**Which value of the pressure brings Li8PtO6 (R-3) to the wanted density**

To see where the density of Li8PtO6 (R-3) comes to 4.552 g/cm³ within 0.020 g/cm³, I varied the pressure and calculated each case with PET-OMat-S in UPET. Any run I do has to be at one of 0, 2.5, 5 and 10 GPa, as no other settings are possible.

Starting at 0 GPa, I got a value of 4.427 g/cm³. The value so far was too low. Since pressure raises the density, I knew which side to go to, and the next run at 2.5 GPa gave 4.541 g/cm³. Close enough to the target, so I stopped here.